# Search among crystals of two elements for a given volume per atom

Target: a volume per atom of 19.35 Å³, within 0.40 Å³, among 8 crystals of two elements. Calculations run one candidate at a time, with PBE+D4 in GPAW 26.7.0. Each candidate is listed with its mean atomic mass, which is already known.

```
candidate	structure	mean atomic mass (u)
SrO	rock salt	51.81
DyS	CsCl type	97.28
ZrS	rock salt	61.64
MgO	rock salt	20.15
PtSn	NiAs type	156.90
GdIn3	Cu3Au type	125.43
TaSe2	CdI2 type	112.96
BP	zinc blende	20.89
```

Guide for the choice: in earlier results for crystals of two elements, mean atomic mass and volume per atom mostly rise together, a higher mean atomic mass with a larger volume per atom.

Starting with GdIn3: 24.21 Å³. Since the value is too high, DyS is tried next for its lower mean atomic mass of 97.28 u. It gives 19.59 Å³. The search ends here, with this crystal as the answer.